# How the share of Ag replaced by Cu can be chosen to give ScAg (CsCl type) a required density

We wish to determine the share of Ag replaced by Cu that brings the density of ScAg (CsCl type) to 6.6 g/cm³, to within 0.1 g/cm³. The calculations are made in UPET with PET-OMAD-S. In the present case, a calculation can be run at 0, 25, 50, 75 and 100 % only.

A first calculation is made at 50 %. The result is 6.0 g/cm³. This is too low. Since a single run does not tell us in which direction to go, we make a second run at 75 %, which gives 5.7 g/cm³.

We moved in the wrong direction, so the next setting is 25 %, on the other side. There we find 6.3 g/cm³. The direction was correct, but the target has not yet been reached. Continuing to 0 %, we obtain 6.6 g/cm³. Since this value is close enough to the target of 6.6 g/cm³, the search is complete. It took four runs.